This workflow looks for the biaxial strain in its plane that brings the minimum direct gap of In2PBr (single layer) to 0.941 eV, with a tolerance of 0.010 eV. The calculations use PBEsol in GPAW. Calculations are possible at -1.2, 0, +1.2 and +2.4 %. Settings in between these values are not covered.

The first run, at +2.4 %, gives 0.805 eV. With the first run at the edge of the available settings already too low, the search can only continue in one direction. It proceeds to 0 %, where the result is 0.942 eV.

This value matches 0.941 eV within the tolerance, which ends the search. An interpolation between the runs puts the point of exactly 0.941 eV at about +0.02 %.